Target Young's modulus search across crystals of space group C2

This search covers 12 crystals of space group C2. The aim is a Young's modulus of 38 GPa, within 9 GPa, calculated with MACE-MPA-0 in MACE 0.3.16, one crystal after another.

The table lists the volume per atom of every candidate, taken from earlier calculations.

| candidate | volume per atom (Å³) |
|---|---|
| Al8Cu3Rh | 15.07 |
| Al3In2As5 | 25.61 |
| AuB3O6 | 12.32 |
| ZrNbSi2Ge2 | 16.34 |
| LuScSi2O7 | 12.26 |
| Si2Ge3SnN8 | 11.72 |
| GaTlTeSe | 32.09 |
| TiTaSi3Ge | 14.79 |
| SrCdAg4O4 | 19.18 |
| Li2Ga2TeS3 | 22.80 |
| ZrTi5C2N2 | 12.16 |
| TaNb3Sb4 | 21.53 |

For crystals of space group C2, earlier results link a larger volume per atom to a lower Young's modulus in most cases. That guides which candidate comes next.

First candidate: TaNb3Sb4. Its Young's modulus comes out at 175 GPa.

That is too high, so we move to a crystal with a larger volume per atom: GaTlTeSe, at 32.09 Å³. It gives 21 GPa.

Since the value is too low, we try Al3In2As5, which has a smaller volume per atom (25.61 Å³). Result: 72 GPa.

The search stops here after three runs. The results so far and the search rule put the wanted volume per atom between 25.61 Å³ and 32.09 Å³, but none of the untried candidates falls in that range. The closest result is 21 GPa for GaTlTeSe.